Screening crystals of space group Pmmm for a chosen formation energy

Among 8 crystals of space group Pmmm, we look for a formation energy of -2.368 eV/atom within 0.040 eV/atom. Candidates are run one after another, with PBEsol in ABINIT 10.8.3.

The table lists the mean nearest-neighbour distance of each candidate from earlier calculations.

```
candidate  mean nearest-neighbour distance (Å)
Si3SnO8                                   1.80
KPbIBrCl                                  3.14
RbPbIBrCl                                 3.15
TlPbI2Br                                  3.22
HfGeSn2O8                                 2.01
HfTi3N4                                   2.11
TiSi3O8                                   1.79
CsPbIBrCl                                 3.16
```

Earlier results show a trend for crystals of space group Pmmm. A larger mean nearest-neighbour distance usually comes with a higher formation energy. We choose candidates with this in mind.

We calculate HfTi3N4 first and get -1.944 eV/atom.

This is too high, so we pick a crystal with a smaller mean nearest-neighbour distance: TiSi3O8, at 1.79 Å. It gives -2.823 eV/atom.

A straight line through the last two results puts the target at a mean nearest-neighbour distance of about 1.96 Å. Of the remaining crystals, HfGeSn2O8 comes nearest (2.01 Å). It gives -2.122 eV/atom.

The linear estimate is a mean nearest-neighbour distance of about 1.93 Å. The closest remaining candidate is Si3SnO8, at 1.80 Å, which gives -2.354 eV/atom.

The result meets the target of -2.368 eV/atom, so this is our crystal.